In this example, the question is at which biaxial strain in the (001) plane the density of Sn2SeS (Pmm2) reaches 5.19 g/cm³, within 0.01 g/cm³. To answer it, we run calculations with PBE in SIESTA 5.4.2. For this question, the allowed settings are -2, -1, 0, +1 and +2 %. A run at any other setting is not possible.

At 0 %, the first run comes out at 5.32 g/cm³.

So far the value is too high. Since stretching a crystal usually lowers its density, the next setting should lie on the side this points to, so we try +2 %. It gives 5.19 g/cm³.

Since this lies within the tolerance, no further runs are needed.